Finding the strain along [010] under uniaxial stress that gives AlGa2As3 (Imm2) a chosen maximum zone-centre phonon frequency without LO shift

The aim here is to find the strain along [010] under uniaxial stress at which the maximum zone-centre phonon frequency without LO shift of AlGa2As3 (Imm2) comes to 343.1 cm⁻¹, within 0.5 cm⁻¹. Each step is a PET-OMat-S calculation run in UPET 0.3.1. Calculations are available only at -1.6, -0.8, 0, +0.8 and +1.6 %, so the answer has to be one of these settings.

At −0.8 %, the starting point, the result is 348.1 cm⁻¹.

The result lies above the target, and the direction is not yet known, so we add a run at +0.8 %. It gives 343.2 cm⁻¹. This lies within the tolerance, so 343.1 cm⁻¹ counts as reached after two runs in total.